This search looks for a crystal with a band gap of 0.838 eV, within 0.200 eV, among 16 crystals of space group R3m. The band gap is calculated with SCAN in GPAW, one candidate at a time.

The mean atomic mass of every candidate is already known and is listed below.

| candidate | mean atomic mass (u) |
|---|---|
| GaInAs2 | 83.6 |
| SrHfO3 | 62.8 |
| InCdPS | 72.6 |
| SrZrO3 | 45.4 |
| Cd2TeSe | 107.8 |
| K2TaNbO6 | 44.8 |
| SrTiO3 | 36.7 |
| KPO3 | 23.6 |
| GeSiC2 | 31.2 |
| GaInSbAs | 95.3 |
| Ga2AsP | 61.3 |
| ScCdPS | 55.1 |
| KCNO | 20.3 |
| AlGaSbAs | 73.3 |
| Si3Ge | 39.2 |
| HfSiC2 | 57.6 |

Earlier results cover crystals of space group R3m. They show that a higher mean atomic mass mostly comes with a smaller band gap. The workflow uses this to pick candidates.

The search begins with Ga2AsP, which gives a band gap of 1.350 eV.

The target is lower than this result. The next choice is InCdPS, whose mean atomic mass is higher, at 72.6 u. It gives 1.099 eV.

The last two results define a straight line in mean atomic mass. This line meets the target near 84.4 u. GaInAs2 is nearest to that, at 83.6 u, and gives 0.000 eV.

The linear estimate through the last two points is a mean atomic mass of about 75.2 u. No remaining candidate matches it exactly. AlGaSbAs is nearest, at 73.3 u, and gives 0.715 eV.

The target of 0.838 eV is met by this crystal. The search stops after four runs.